**Going through single layers to match an electron affinity**

Which of 10 single layers has an electron affinity of 5.3 eV, within 0.1 eV? To find out, we run MS2 calculations in GPAW, one candidate per run. Just so it's clear where the structures come from, they had been relaxed with PBEsol beforehand, not with the method used for these values. Here is the band gap for every candidate, taken from earlier calculations:

```
candidate  band gap (eV)
HfVS4              0.000
TiIN               0.157
SnSe               0.821
ZrPtSe4            0.330
MgHgCl4            3.322
MoTe2              1.216
MgBr2              5.803
PbO                2.840
Hf4Se3S5           1.008
Hf3SeS5            1.290
```

Going by earlier results for single layers, those whose band gap is larger mostly have an electron affinity that is smaller. That steers the next pick.

Starting with ZrPtSe4, we get an electron affinity of 4.8 eV. The result lies below the target. The next candidate therefore has a smaller band gap, namely HfVS4 at 0.000 eV, and gives 6.3 eV. The result exceeds the target, and the search turns to a larger band gap. The choice is TiIN, at 0.157 eV, which yields 5.3 eV. So this is the crystal we were looking for.